Which of the 11 crystals that contain hafnium reaches a mean nearest-neighbour distance of 1.9444 Å, within 0.0300 Å? We answer this by calculating candidates one at a time with LDA in SIESTA 5.4.2. The following table lists the mean atomic mass of each candidate, known before the search.

```
candidate,structure,mean atomic mass (u)
Zr3Hf2N5,I4/mmm,70.07
HfSnS4,C2/m,70.91
HfTa3,P-6m2,180.33
HfTiB2,P2_1/m,61.99
HfCdO3,R-3,67.78
Hf3IrSi4,Pm,105.00
HfV2WO8,Pmmm,49.35
ZrHfSe4,P4/nbm,97.60
HfZn4SiO8,I-4,42.58
ZrHf3Se2S6,Pm,81.42
Hf2WMoSi8,Cmm2,71.79
```

A useful guide comes from earlier results for crystals that contain hafnium: where the mean atomic mass is higher, the mean nearest-neighbour distance is mostly larger as well.

We started with HfZn4SiO8, which gives 1.8191 Å. This falls short of the target. A candidate with a higher mean atomic mass is needed, and HfTiB2, with a mean atomic mass of 61.99 u, gives 2.1138 Å. The last two results define a straight line that reaches the target at a mean atomic mass of about 50.83 u. Among those left, HfV2WO8 is closest (49.35 u), and its result is 1.9453 Å. With this value inside the tolerance, the search is complete and this crystal is the answer.